The task is to find the pressure at which Ba4NbInO8 (C2/m) has a minimum direct gap of 2.869 eV, to within 0.006 eV. The calculations use PBE in Quantum ESPRESSO. We can only run the calculation at the following settings: 0, 3, 6 and 12 GPa.

At 12 GPa, the starting point, the result is 2.813 eV. The first run used a setting at one end of the range, and its value came out too low. That leaves only settings on one side, so the next run uses 6 GPa, which gives 2.870 eV.

Since this lies within the tolerance, we stop here. By interpolation, the setting for exactly 2.869 eV is about 6.11 GPa.